Which of the crystals of three elements has the wanted maximum zone-centre phonon frequency without LO shift

The aim is to find, among 9 crystals of three elements, one whose maximum zone-centre phonon frequency without LO shift is 356 cm⁻¹ within 30 cm⁻¹. Candidates are done one at a time, with PET-OMAD-S in UPET.

For each candidate, the mean nearest-neighbour distance is already known from earlier calculations. The values follow.

```json
[
  {"candidate": "KBiS2", "structure": "R-3m", "mean nearest-neighbour distance (Å)": 2.9156},
  {"candidate": "Ta5Pt3Si8", "structure": "Pm", "mean nearest-neighbour distance (Å)": 2.4733},
  {"candidate": "Li3W4O12", "structure": "Im-3m", "mean nearest-neighbour distance (Å)": 2.0454},
  {"candidate": "TlSbI4", "structure": "Cmmm", "mean nearest-neighbour distance (Å)": 3.0574},
  {"candidate": "Al3SbAs2", "structure": "P3m1", "mean nearest-neighbour distance (Å)": 2.4914},
  {"candidate": "HfSiO4", "structure": "I4_1/amd", "mean nearest-neighbour distance (Å)": 1.7107},
  {"candidate": "W4Si3Ge5", "structure": "Imm2", "mean nearest-neighbour distance (Å)": 2.6298},
  {"candidate": "ZrTa4C5", "structure": "Immm", "mean nearest-neighbour distance (Å)": 2.2222},
  {"candidate": "K3BrCl2", "structure": "I4/mmm", "mean nearest-neighbour distance (Å)": 3.1277}
]
```

For crystals of three elements, earlier results link mean nearest-neighbour distance and maximum zone-centre phonon frequency without LO shift. A larger mean nearest-neighbour distance usually comes with a lower maximum zone-centre phonon frequency without LO shift. The next candidate is chosen on this basis.

HfSiO4 goes first and gives 1001 cm⁻¹. That is too high. The next candidate has a larger mean nearest-neighbour distance. It is W4Si3Ge5, at 2.6298 Å, and it gives 354 cm⁻¹. This is the crystal that was sought. The search ends.